Calculations with PBE+D3(BJ) in GPAW are used to determine the share of Se replaced by Te at which In2SeS (R3m) reaches a lattice parameter a of 6.92 Å, allowing a deviation of 0.01 Å. Calculations are available only at 0, 33.3, 66.7 and 100 %, so the answer can be given only in terms of these settings.

The first run, at 66.7 %, gives 7.01 Å. Since the result is too high and the direction of change is not yet known, a second run is carried out at 100 %, which yields 7.10 Å.

A linear estimate based on the last two runs puts the target near 33 %. Since the closest setting available is 33.3 %, the run is made there, with a result of 6.92 Å. With this value inside the tolerance, the search is complete, having taken three runs in total.